## Determination of the thickness of a hydrogen-capped film with (110) faces that yields a prescribed electron affinity in SiGe (zinc blende)

The thickness of a hydrogen-capped film with (110) faces at which the electron affinity of SiGe (zinc blende) reaches 3.44 eV, within 0.02 eV, is sought here by calculations with PBE in Quantum ESPRESSO. The settings considered here are restricted to 5.9, 9.9, 13.9 and 17.8 Å.

A first calculation at 17.8 Å gives 3.58 eV. Since the result at the outermost setting already exceeded the target, only settings on one side were left. The calculation was then repeated with 9.9 Å, which gave 3.43 eV. With this value, the target of 3.44 eV is met within the tolerance, so the search was ended after two runs.